W4SeS7 (Pm): adjusting biaxial strain in the (001) plane to reach a set minimum direct gap

To find the biaxial strain in the (001) plane at which the minimum direct gap of W4SeS7 (Pm) comes to 1.18 eV within 0.01 eV, we ran PBE+D3(BJ) calculations in VASP. The possible settings were -2.4, -1.6, -0.8 and 0 %, and runs were restricted to these.

A first run was made at 0 % and gave 1.36 eV. After the first run at the end of the range gave too high a value, the only settings left were on one side of it. We ran -0.8 % next. The result was 1.31 eV. Following a straight line through the last two points, the target should be reached near -2.88 %. We used -2.4 %, the nearest available setting, and obtained 1.18 eV. That result met the target of 1.18 eV, and no further runs were made.